## Search for the biaxial strain in the (001) plane at which LiF (rock salt) reaches a target band gap

It is to be determined at which biaxial strain in the (001) plane the band gap of LiF (rock salt) reaches 8.763 eV, within 0.020 eV. This is answered by calculations with LDA (VWN) in FLEUR. The crystal structures used here had been relaxed beforehand with PBEsol. Runs are possible at the following settings only: -1.6, -0.8, 0, +0.8 and +1.6 %.

At 0 %, a value of 8.991 eV is obtained in the first run.

With the value too high and the direction unknown, the next run is placed at -0.8 %, where 9.067 eV is found.

A linear estimate places the target at about +2.40 %. Since +1.6 % is the nearest setting available, the next run is made there, with a result of 8.776 eV.

With this result inside the tolerance, the search is complete after three runs.